**Searching crystals that contain carbon for a given minimum direct gap**

I ask which of 11 crystals that contain carbon has a minimum direct gap of 0.95 eV, within 0.10 eV, and calculate the minimum direct gap for one candidate at a time with PBE in SIESTA 5.4.2. Before these calculations I relaxed the crystal structures with a different method, r2SCAN.

Each candidate's mean atomic mass is given below. These values are known before the search starts.

| candidate | structure | mean atomic mass (u) |
|---|---|---|
| ZrSiC2 | R3m | 35.8 |
| Si2SnCO8 | Imm2 | 26.2 |
| Cs2CO3 | P6_3/mcm | 54.3 |
| K2PtC2 | P-3m1 | 59.5 |
| SiC | wurtzite | 20.0 |
| Tl2CO3 | P6_3/mcm | 78.1 |
| Na2PtC2 | P-3m1 | 53.0 |
| CaCO3 | R-3c | 20.0 |
| SiC | P6_3mc | 20.0 |
| Hf2Al3C2N3 | Imm2 | 50.4 |
| Si2GeC5 | Cm | 23.6 |

The choice is guided by a trend seen earlier for crystals that contain carbon. Where the mean atomic mass is higher, the minimum direct gap is mostly smaller.

K2PtC2 comes first and gives 1.08 eV. To bring the value down I take Tl2CO3, whose mean atomic mass of 78.1 u is higher. It yields 1.00 eV. This is the crystal I was looking for.